The question is at which biaxial strain in the (11-20) plane the density of SiGe (P-3m1) reaches 3.666 g/cm³, to within 0.010 g/cm³. Calculations with GPAW 26.7.0 at the PBE level are used to answer it. Calculations are, however, available only at 0, +0.8, +1.6 and +2.4 %, so the answer must be drawn from these settings alone.

The calculation at 0 % returns 3.790 g/cm³.
It is known that stretching a crystal usually lowers its density. As the result obtained so far is too high, the search moves accordingly to +0.8 %, where the value is 3.743 g/cm³.
Taking the last two results to lie on a straight line gives an estimate of about +2.11 %, and the run is made at the nearest available setting, +2.4 %. It gives 3.647 g/cm³.
With the target enclosed by the runs at +0.8 % and +2.4 %, the calculation is repeated at +1.6 %, which gives 3.695 g/cm³.
Between the neighbouring settings +1.6 % and +2.4 % the result passes through the target of 3.666 g/cm³, but neither setting brings it within the tolerance. The nearest result is that of +2.4 %, namely 3.647 g/cm³. Interpolating linearly, the target would be reached at approximately +2.08 %.